The question here is which strain along [001] under uniaxial stress brings the uniaxial stress of FeCo (Cmmm) to 3.09 GPa, within 0.30 GPa. We answer it with SCAN calculations in VASP. Only -1, -0.5, +0.5 and +1 % are available as settings for the runs.

A first calculation at -1 % yields -2.96 GPa. The value so far is too low. Since more stretching needs more tensile stress, the next setting to try is -0.5 %, which gives -1.55 GPa. The linear estimate from the last two runs is about +1.15 %. The nearest setting to that is +1 %, and the run there gives 3.12 GPa. This meets the target of 3.09 GPa within the tolerance, so no further runs are needed. In all, the search took three runs.